We search 11 crystals that contain germanium for a density of states at the Fermi level of 0.04 states/eV per atom, within 0.01 states/eV per atom. Each candidate is calculated in turn with r2SCAN in the unnamed code. Earlier calculations give the volume per atom for each candidate. These values are listed below.

| candidate | structure | volume per atom (Å³) |
|---|---|---|
| GeC | Cm | 12.0 |
| GeSn3 | P3m1 | 32.1 |
| GaGeBiSe4 | I-4m2 | 24.8 |
| Ta2SiGe | Pmmm | 16.1 |
| GeSn | zinc blende | 28.8 |
| GeSn2C | P-4m2 | 21.9 |
| GeSn | wurtzite | 28.7 |
| Co3PtSi3Ge | Pm | 12.7 |
| Pt2SiGe | P2_1/m | 15.8 |
| MoSiGe | I4mm | 14.2 |
| TaSiGe | I4mm | 15.3 |

Among crystals that contain germanium, earlier results link a larger volume per atom to a lower density of states at the Fermi level in most cases. We use this to choose.

We start with MoSiGe, which gives 0.07 states/eV per atom.

Too high. Next is Pt2SiGe, whose volume per atom is larger at 15.8 Å³. The result is 0.23 states/eV per atom.

The result for Pt2SiGe moved away from the target, against the rule of thumb. The volume per atom is not all that counts. The search continues. To bring the value down, a crystal with a larger volume per atom is chosen. This is GaGeBiSe4 (24.8 Å³), which gives 0.18 states/eV per atom.

The result exceeds the target. We move to GeSn3, with a larger volume per atom of 32.1 Å³, and get 0.04 states/eV per atom.

This crystal matches the target. No further candidates are needed.